### Which of the crystals that contain zinc has the wanted band gap

To find which of 11 crystals that contain zinc comes within 0.10 eV of a band gap of 2.90 eV, I ran vdW-DF3-opt1 in Quantum ESPRESSO 7.5 for one candidate at a time.

The table gives the known mean atomic mass of each candidate.

| candidate | mean atomic mass (u) |
|---|---|
| ZnS (P6_3mc) | 48.72 |
| ZnS (zinc blende) | 48.72 |
| ZnCd3S4 (P-43m) | 66.36 |
| ZnGaNO (Pmc2_1) | 41.28 |
| ZnHg3S4 (P-43m) | 99.42 |
| ZnTe (wurtzite) | 96.49 |
| ZnInCdCuS4 (I-4) | 60.55 |
| ZnHgSe2 (Cm) | 105.98 |
| BaZnO2 (R-3m) | 58.68 |
| Zn2InCuS4 (I-42m) | 54.67 |
| Mg3ZnS4 (P-43m) | 33.32 |

The choice of candidates rests on earlier results for crystals that contain zinc: those with a higher mean atomic mass mostly have a smaller band gap. For Zn2InCuS4, the first candidate, the result is 0.71 eV. The result is below the target, so I took Mg3ZnS4, with a lower mean atomic mass of 33.32 u. It gives 2.87 eV. This is the crystal in question. The search is finished after two runs.